A volume per atom of 12.65 Å³, within 0.02 Å³, was sought for Ni3Au (Imm2) by varying the biaxial strain in the (010) plane. All runs were performed with EAM in LAMMPS. Runs are restricted to the settings 0, +0.5, +1 and +1.5 %.

At 0 %, the first calculation yielded 12.54 Å³.

The result up to this point was too low. This, together with the fact that stretching a crystal usually gives it more volume, led to +0.5 % being calculated next, and 12.62 Å³ was obtained.

Since the last step approached the target without reaching it, the setting was moved further, to +1.5 %, yielding 12.78 Å³.

Since the target falls between the values obtained at +0.5 % and +1.5 %, the next run was placed at +1 %, giving 12.70 Å³.

The search was concluded without success. Neighbouring settings +0.5 % and +1 % give results on either side of 12.65 Å³, but outside the tolerance. A linear estimate puts the target at roughly +0.69 %, while the best available result is 12.62 Å³, for +0.5 %.